Selection among films with (010) faces by electron affinity

Among 12 films with (010) faces, we seek a crystal whose electron affinity equals 1.393 eV to within 0.100 eV. Candidates are calculated one after the other with HSE06@PBE, using GPAW 26.7.0. Structural relaxation preceded the calculations and was carried out with PBEsol.

Earlier calculations provide the band gap for all candidates. These values are collected below.

```
candidate         crystal structure                               film  band gap (eV)
Mg3ZnO4(010)                   C2/m                              7.5 Å           3.04
AlInP2(010)                      Cm                              4.0 Å           2.86
SrSO3(010)                   P2_1/m                             10.5 Å           5.45
BaSrI2F2(010)                P2_1/m                              4.6 Å           5.38
Al2In3As2P3(010)                 Cm                              4.1 Å           2.51
PbSO3(010)                   P2_1/m                              5.3 Å           4.39
MgZn2O3(010)                   Imm2                              9.7 Å           3.49
AlIn2As3(010)                  Imm2                              6.3 Å           0.99
Si3GeCl(010)                      –  13 Å, H-capped, Cl at the surface           1.09
Al3InAs4(010)                    Cm                              4.1 Å           2.45
Na2LiN3O6(010)                 Imm2                              5.1 Å           4.41
Al2GaAs3(010)                  Imm2                             12.1 Å           1.62
```

In earlier results for films with (010) faces, the band gap and the electron affinity mostly move in opposite directions, a larger band gap corresponding to a smaller electron affinity. This trend directs the search. The search begins with Na2LiN3O6(010). Its electron affinity is 1.919 eV. Since the value is too high, the search moves to a larger band gap and takes BaSrI2F2(010) (5.38 eV), which yields 1.614 eV. The value lies above the target. Choosing a larger band gap, the next candidate is SrSO3(010) at 5.45 eV, giving 1.378 eV. This is the crystal that was looked for, and the search stops here.